Selecting from crystals of three elements by maximum instantaneous d-shell moment

The aim is to find which of 11 crystals of three elements has a maximum instantaneous d-shell moment of 1.610 μB, to within 0.030 μB. The maximum instantaneous d-shell moment is calculated for one candidate at a time with PBEsol+DMFT in w2dynamics. These calculations start from structures that had already been relaxed with r2SCAN. The calculations assume a paramagnet at 600 K.

Each candidate's maximum lasting d-shell moment is already known from earlier work and is given in the table below.

| candidate | max. lasting moment of a d shell (μB) |
|---|---|
| TaV3B4 (Cm) | 0.07 |
| NiAuO2 (R-3m) | 1.61 |
| TaMoSi (Fmmm) | 0.14 |
| Hf2TiC3 (I4/mmm) | 0.04 |
| FeNiPt2 (P4/mmm) | 2.81 |
| Ba6Pd5O15 (R32) | 1.66 |
| ScRhTe (half-Heusler) | 0.00 |
| La2CuO4 (I4/mmm) | 0.15 |
| Ti3SnC (Pm-3m) | 0.25 |
| MoSiC2 (R3m) | 0.17 |
| TiZnBr6 (R-3) | 0.00 |

The choice is guided by earlier results for crystals of three elements: in these, the maximum instantaneous d-shell moment is mostly larger where the maximum lasting d-shell moment is larger.

The first calculation, for TiZnBr6, gives a maximum instantaneous d-shell moment of 1.352 μB.

Too low, so Ti3SnC is chosen next for its larger maximum lasting d-shell moment of 0.25 μB. Its result is 1.629 μB.

That matches the target of 1.610 μB, and the search stops after two runs.